Which of 13 crystals of space group Pm-3m that contain nitrogen has a volume per atom of 11.1 Å³, within 0.5 Å³? The volume per atom is calculated with LDA in VASP 6.6.1, one candidate at a time.

Known values of the mean atomic mass for all candidates:

<table>
<tr><th>candidate</th><th>mean atomic mass (u)</th></tr>
<tr><td>Sc3TiN4</td><td>29.85</td></tr>
<tr><td>Mn3NiN</td><td>47.50</td></tr>
<tr><td>Sc4C3N</td><td>28.73</td></tr>
<tr><td>ScAl3N4</td><td>22.74</td></tr>
<tr><td>InBi3N4</td><td>99.72</td></tr>
<tr><td>Fe4N</td><td>47.48</td></tr>
<tr><td>Ca3SbN</td><td>51.20</td></tr>
<tr><td>ZrTi3N4</td><td>36.36</td></tr>
<tr><td>Mn3RhN</td><td>56.35</td></tr>
<tr><td>Y3CdN</td><td>78.63</td></tr>
<tr><td>Mn3GaN</td><td>49.71</td></tr>
<tr><td>RhRu3N</td><td>84.03</td></tr>
<tr><td>GaHg3N</td><td>137.10</td></tr>
</table>

The search is guided by a trend seen in earlier results for crystals of space group Pm-3m that contain nitrogen: where the mean atomic mass is higher, the volume per atom is mostly larger as well.

1. First comes Ca3SbN. Its volume per atom is 21.4 Å³.
2. The result is too high. A crystal with a lower mean atomic mass follows, ScAl3N4 at 22.74 u, and gives 9.0 Å³.
3. The last two results, joined by a straight line, call for a mean atomic mass near 27.56 u. Among those left, Sc4C3N (28.73 u) is closest. It gives 11.8 Å³.

After three runs, no crystal has been found. The results and the guiding rule place the mean atomic mass of the wanted crystal between 22.74 u and 28.73 u. None of the remaining candidates has a mean atomic mass in this interval. The nearest value, 11.8 Å³, belongs to Sc4C3N.